Screening crystals that contain zirconium for a target formation energy

Which of 11 crystals that contain zirconium has a formation energy of −1.5610 eV/atom, within 0.0900 eV/atom? The formation energy is calculated for one candidate at a time with r2SCAN+D3(BJ) in the unnamed plane-wave code.

The table below lists the mean nearest-neighbour distance of every candidate, taken from earlier calculations.

```json
[
  {"candidate": "ZrO2", "structure": "P4_2/nmc", "mean nearest-neighbour distance (Å)": 2.0733},
  {"candidate": "ZrTiSe2S2", "structure": "Cm", "mean nearest-neighbour distance (Å)": 2.4995},
  {"candidate": "ZrSnTe4", "structure": "P-3m1", "mean nearest-neighbour distance (Å)": 2.9231},
  {"candidate": "Zr3CN2", "structure": "P-3m1", "mean nearest-neighbour distance (Å)": 2.2887},
  {"candidate": "ZrGeO4", "structure": "I4_1/amd", "mean nearest-neighbour distance (Å)": 1.8039},
  {"candidate": "ZrHf2WSe3S5", "structure": "Pm", "mean nearest-neighbour distance (Å)": 2.5274},
  {"candidate": "ZrHfSi2O8", "structure": "Pm", "mean nearest-neighbour distance (Å)": 1.7296},
  {"candidate": "ZrMo2O8", "structure": "P-3m1", "mean nearest-neighbour distance (Å)": 1.7810},
  {"candidate": "Zr3TiO8", "structure": "Pm-3m", "mean nearest-neighbour distance (Å)": 2.1422},
  {"candidate": "ZrHf2Se2S4", "structure": "Cm", "mean nearest-neighbour distance (Å)": 2.5656},
  {"candidate": "Zr2Se3S", "structure": "P2_1", "mean nearest-neighbour distance (Å)": 2.6571}
]
```

The choice is guided by a trend seen in earlier results for crystals that contain zirconium: those with a larger mean nearest-neighbour distance mostly show a higher formation energy.

The first candidate is ZrHf2WSe3S5, with a formation energy of −1.2878 eV/atom. That is too high, so a crystal with a smaller mean nearest-neighbour distance comes next: ZrTiSe2S2, whose mean nearest-neighbour distance is 2.4995 Å. It gives −1.5634 eV/atom. This is the crystal the search was looking for, found after two runs.